Which of these 13 crystals of three elements has a Young's modulus of 44.07 GPa, give or take 10.00 GPa? We go through them one by one, computing the Young's modulus with PET-OMat-S in UPET 0.3.1. Earlier calculations provide the volume per atom for all of the candidates, collected in this table:

| candidate | structure | volume per atom (Å³) |
|---|---|---|
| W5Mo3N8 | C2/m | 10.2 |
| AlB3As4 | P-43m | 16.4 |
| VPbO4 | Cmmm | 12.4 |
| TiCoF6 | P4/mmm | 15.4 |
| CaIr2O6 | P-31m | 13.3 |
| Mg3MnO4 | C2/m | 10.1 |
| Zr4HfN5 | I4/m | 12.0 |
| Nb2Pd3S8 | Pbam | 21.6 |
| Y2GaN3 | I4/mmm | 13.5 |
| B5As2N3 | Imm2 | 8.7 |
| Fe2PdPt | P4/mmm | 13.9 |
| NiPd3Ge4 | Pm | 15.9 |
| BeHg3O4 | I-42m | 14.6 |

Among earlier results for crystals of three elements, those with a larger volume per atom mostly have a lower Young's modulus, so that is what guides the choice here.

Beginning with CaIr2O6, we get a Young's modulus of 109.86 GPa. We're above the target, so we pick BeHg3O4, whose volume per atom of 14.6 Å³ is larger. That gives 50.44 GPa. With that result, close to 44.07 GPa, this crystal is the one the search was looking for.